The question is at which biaxial strain in the (111) plane the in-plane stress of Ge (diamond) comes to 1.02 GPa, within 0.20 GPa. It was answered by calculations with PET-OMat-S using UPET 0.3.1. Only the values -1.6, -0.8, +0.8 and +1.6 % can be sampled in the calculations.

At +1.6 %, the first calculation yielded 2.06 GPa.

The result up to this point was too high. This, together with the fact that more stretching needs more tensile stress, led to +0.8 % being calculated next, and 1.09 GPa was obtained.

The value agrees with the target of 1.02 GPa within the tolerance, and the search was therefore stopped after two runs.